The task is to find the thickness of a film with (100) faces that brings the band gap of GeO2 (rutile) to 2.08 eV, within 0.02 eV. Each run is a PBEsol calculation in the unnamed code. Only the settings 6.6, 8.9, 11.1 and 13.3 Å are open to us.

At 6.6 Å, the first run yields 2.40 eV. The first run used an extreme setting. Its value is too high. Only settings on one side remain. The next run uses 11.1 Å. It gives 2.08 eV. The target was 2.08 eV. This result lies within the tolerance, so we stop after two runs.